**Finding the biaxial strain in the (001) plane that gives Li4CrFe3O8 (P2/m) the wanted density**

Calculations with rigid-ion Morse in LAMMPS were used to determine the biaxial strain in the (001) plane for which Li4CrFe3O8 (P2/m) reaches a density of 4.561 g/cm³, within 0.006 g/cm³. The available runs are restricted to -2.4, -1.6, -0.8 and 0 %, and intermediate settings were not computed.

At 0 %, the starting point, the result is 4.523 g/cm³.

It is known that stretching a crystal usually lowers its density. As the value so far is too low, the search turned to -1.6 %, where the result was 4.607 g/cm³.

The last two runs, joined by a straight line, suggest roughly -0.72 %, and the nearest setting we could use, -0.8 %, yields 4.564 g/cm³.

With this the target of 4.561 g/cm³ is met within the tolerance, and the search is complete.